The question addressed here is at which biaxial strain in the (010) plane the in-plane stress of Ni3Mo (Pmmn) reaches 4.76 GPa, within 1.00 GPa, and calculations with the unnamed code at the r2SCAN level are used to answer it. Only the settings -2.4, -1.2, +1.2 and +2.4 % are accessible to the calculations, which restricts the comparison to these points.

A calculation at -1.2 % provides the starting value of -5.77 GPa. The result so far was too low, and since more stretching needs more tensile stress, the next run used +1.2 %, which gave 5.43 GPa. As this result falls within the tolerance around the target of 4.76 GPa, the search stopped at this point. Between the calculated settings, exactly 4.76 GPa would correspond to roughly +1.06 %.